We screen 12 sheets that contain molybdenum for an electron affinity of 3.94 eV, allowing 0.08 eV, with sequential rev-vdW-DF2 calculations in VASP. The following table collects the mean nearest-neighbour distance of each candidate as obtained in earlier calculations.

| candidate | form | mean nearest-neighbour distance (Å) |
|---|---|---|
| WMoTe4 | 2 layers | 2.73 |
| MoCl3 | 2 layers | 2.40 |
| MoBr2O2 | 2 layers | 2.04 |
| WMoSe4 | single layer | 2.54 |
| MoS2 | 4 layers | 2.41 |
| WMoBr4O4 | single layer | 2.06 |
| MoTe2 | 4 layers | 2.73 |
| Hg2MoO4 | single layer | 1.92 |
| WMoS4 | 2 layers | 2.41 |
| WMoTe2S2 | 2 layers | 2.51 |
| CdMoTeO6 | single layer | 1.88 |
| MoSeS | single layer | 2.45 |

The choice of candidates follows a trend seen in earlier results for sheets that contain molybdenum. In these, a larger mean nearest-neighbour distance usually comes with a smaller electron affinity.

1. We start with CdMoTeO6 and obtain an electron affinity of 5.03 eV.
2. Since the result is too high, the next candidate has a larger mean nearest-neighbour distance. MoS2 (2.41 Å) gives 4.56 eV.
3. The value exceeds the target. We therefore choose WMoTe4, whose mean nearest-neighbour distance is larger at 2.73 Å, and obtain 3.97 eV.

This crystal is therefore the one we look for, and the search ends.